For Al2CoNi (P2_1), we seek the pressure at which the lattice parameter c comes to 4.503 Å within 0.004 Å, using r2SCAN calculations in the unnamed code. Calculations are available only at 0, 3, 6 and 9 GPa, so the answer must be chosen from these settings.

In the first run, at 6 GPa, the value obtained is 4.523 Å. The value so far is too high. Since pressure usually shortens the lattice parameters, the next run uses 9 GPa, which gives 4.501 Å. This meets the target of 4.503 Å within the tolerance, and no further runs are needed. Interpolation between the runs puts the exact value of 4.503 Å at about 8.73 GPa.